Among 12 crystals that contain aluminium, the one with a minimum optical phonon frequency of 115.0 cm⁻¹, within 7.0 cm⁻¹, was sought by calculating one candidate after another with PET-MAD-S 1.6 in UPET 0.3.1.

The table below lists the bulk modulus of each candidate, as known from earlier calculations.

| candidate | structure | bulk modulus (GPa) |
|---|---|---|
| Al3Ga2As5 | R3m | 66.8 |
| Al4Sb2AsP | P3m1 | 60.9 |
| Al2GaN3 | I-4m2 | 196.2 |
| Al6InAs6P | Imm2 | 67.5 |
| TiAlN2 | R3m | 195.0 |
| ZrAl | P4/mmm | 104.4 |
| Al3GaPd4 | R3 | 140.4 |
| AlIn2As2P | Cm | 63.4 |
| AlGa4Sb5 | I-4m2 | 49.0 |
| AlGaInP3 | Imm2 | 74.2 |
| AlIn5As2P4 | Cm | 63.5 |
| AlCuAgPt | Pmmm | 144.0 |

Earlier results for crystals that contain aluminium show that those with a higher bulk modulus mostly have a higher minimum optical phonon frequency, and this guided the choice of candidates. The search begins with TiAlN2, which gives a minimum optical phonon frequency of 212.6 cm⁻¹. The value is too high, which points to a crystal with a lower bulk modulus, and Al3GaPd4, whose bulk modulus is 140.4 GPa, yields 112.0 cm⁻¹. That matches 115.0 cm⁻¹ within the tolerance, so this crystal is the one being looked for.